# Looking through crystals of space group Amm2 that contain germanium for a set value of Young's modulus

Our target is a Young's modulus of 101 GPa, within 2 GPa, among 8 crystals of space group Amm2 that contain germanium. The Young's modulus is calculated one crystal at a time with PBEsol in VASP.

We start from known values. Earlier calculations give the following formation energies:

| candidate | formation energy (eV/atom) |
|---|---|
| Si5Ge3 | 0.01 |
| Si5GeSn2 | 0.09 |
| W2Si3Ge | −0.32 |
| Si5Ge2Sn | 0.07 |
| HfGeO4 | −2.51 |
| BaGeO3 | −2.19 |
| TiTaGe2 | −0.36 |
| La2SiGe | −0.82 |

For crystals of space group Amm2 that contain germanium, earlier results suggest a simple rule: a higher formation energy mostly means a higher Young's modulus. We follow it here.

Starting with HfGeO4, we get 32 GPa. The value is too low. Going to a higher formation energy, the next candidate is BaGeO3 at −2.19 eV/atom, giving 83 GPa. Too low, so we move to a higher formation energy and try La2SiGe (−0.82 eV/atom), which gives 102 GPa. Close enough to 101 GPa. This crystal is the one we were after.